# Searching among oxygen interstitials for a crystal with a chosen defect formation energy

Among 10 oxygen interstitials, one with a defect formation energy of 1.506 eV within 0.200 eV is sought. The calculations use PBEsol in the unnamed plane-wave code, one candidate at a time. Earlier calculations already provide maximum shift of a host atom for all candidates, summarised in this table.

```
candidate    crystal structure                                                                      defect  max. shift of a host atom (Å)
Ga2InP3                  I-4m2                                            O interstitial, cell of 31 atoms                           0.47
ZnSnAsP                     Cc                                            O interstitial, cell of 33 atoms                           0.54
Zr4O                       R-3                                            O interstitial, cell of 31 atoms                           0.04
BaSrTi2O6                 Pmm2                                            O interstitial, cell of 31 atoms                           0.96
TiSi3O8                   P2/m                                            O interstitial, cell of 49 atoms                           0.87
Zr3Ag               Cu3Au type                                            O interstitial, cell of 33 atoms                           0.09
SnSiO4                  C222_1                                            O interstitial, cell of 25 atoms                           0.96
Mg3BiSb                   P3m1  O interstitial, −0.8% biaxial strain in the (0001) plane, cell of 46 atoms                           0.84
Mn3Ni2PtSb3               P3m1                                            O interstitial, cell of 37 atoms                           0.40
Si4Sn3                     R3m                                            O interstitial, cell of 43 atoms                           0.42
```

Guiding the choice is a rule from earlier results for oxygen interstitials: a larger maximum shift of a host atom mostly comes with a higher defect formation energy.

Starting with the O interstitial in Zr3Ag, the calculation gives −5.448 eV. Too low. Next is the O interstitial in BaSrTi2O6, whose maximum shift of a host atom of 0.96 Å is larger, with a result of 1.497 eV. This crystal is the one that was looked for, and the search ends here.